## Candidate search by defect formation energy across nitrogen interstitials

Using UPET with PET-MAD-S 1.6, 12 nitrogen interstitials are screened one at a time for a defect formation energy of 1.557 eV, within 0.200 eV.

Below are the candidates with their maximum shift of a host atom, obtained in earlier calculations.

| candidate | crystal structure | defect | max. shift of a host atom (Å) |
|---|---|---|---|
| ZrN | I4/mmm | N interstitial, −0.75% biaxial strain in the (001) plane, cell of 33 atoms | 0.330 |
| YScInN3 | P3m1 | N interstitial, cell of 25 atoms | 0.586 |
| AlNi | CsCl type | N interstitial, cell of 33 atoms | 0.420 |
| Nb2InC | P6_3/mmc | N interstitial, cell of 33 atoms | 0.225 |
| Al3NiPt | Cm | N interstitial, −0.5% biaxial strain in the (11-20) plane, cell of 31 atoms | 0.297 |
| ZrPtSi | Pnma | N interstitial, cell of 25 atoms | 0.282 |
| Ti3Ag | P6_3/mmc | N interstitial, cell of 25 atoms | 0.066 |
| Be | hcp | N interstitial, cell of 37 atoms | 0.268 |
| CoSi2 | fluorite | N interstitial, cell of 49 atoms | 1.411 |
| ZrNbN2 | P-6m2 | N interstitial, cell of 37 atoms | 0.648 |
| WSi2 | I4/mmm | N interstitial, cell of 28 atoms | 0.187 |
| Ga2PN | P3m1 | N interstitial, cell of 37 atoms | 0.678 |

Earlier results for nitrogen interstitials show that those with a larger maximum shift of a host atom mostly have a higher defect formation energy. This guides the choice of candidates.

The first candidate is the N interstitial in CoSi2, and its defect formation energy comes out as 2.088 eV. The value is above target. A smaller maximum shift of a host atom should help, so the N interstitial in Ga2PN (maximum shift of a host atom 0.678 Å) was run next and gives 2.212 eV. Contrary to the trend, the N interstitial in Ga2PN moves the result away from the target. The search proceeds with maximum shift of a host atom as a rough guide only. With the result too high, the search moves to the N interstitial in YScInN3, whose maximum shift of a host atom is 0.586 Å, a smaller value. It yields 3.059 eV. The N interstitial in YScInN3 goes against the rule of thumb, showing that maximum shift of a host atom does not fully determine the result. Further candidates follow. With the result too high, the search moves to the N interstitial in AlNi, whose maximum shift of a host atom is 0.420 Å, a smaller value. It yields 1.489 eV. Target of 1.557 eV met. This crystal is the one the search was after.